Which of the crystals that contain selenium meets a target minimum direct gap

To find a minimum direct gap of 0.76 eV, within 0.04 eV, among 8 crystals that contain selenium, we evaluate the candidates one at a time with PBEsol+D3(BJ) in GPAW 26.7.0. A prior relaxation with PBE+D3(BJ) supplies the crystal structures for these calculations.

The table below lists the mean atomic mass of each candidate, which is already known.

| candidate | structure | mean atomic mass (u) |
|---|---|---|
| GaIn3TeSe3 | Cm | 97.34 |
| Ga2In2Se3S | P3m1 | 79.76 |
| Ga2SeS | P-3m1 | 62.62 |
| BiSbSe3 | Cm | 113.53 |
| Bi2Se3 | Pnma | 130.97 |
| SeO2 | Pmc2_1 | 36.99 |
| Al3Se2S | Cm | 45.16 |
| In2SeS | Cm | 85.17 |

The search draws on a trend among crystals that contain selenium: in earlier results, those with a higher mean atomic mass mostly show a smaller minimum direct gap.

A calculation for Al3Se2S, the first candidate, yields 1.31 eV. The value lies above the target, and Ga2SeS, with a higher mean atomic mass of 62.62 u, comes next. The calculation yields 1.10 eV. The last two results, joined by a straight line, reach the target at a mean atomic mass of about 90.89 u. Next comes In2SeS, the closest left at 85.17 u, which gives 0.46 eV. A straight line through the last two results puts the target at a mean atomic mass of about 74.60 u. Of the candidates left, Ga2In2Se3S comes nearest with 79.76 u, and it gives 0.53 eV. After four runs, the search ends without a match. The results so far and the guiding rule place the wanted crystal at a mean atomic mass between 62.62 u and 79.76 u, yet none of the untried candidates falls in that range. The closest result belongs to Ga2In2Se3S, at 0.53 eV.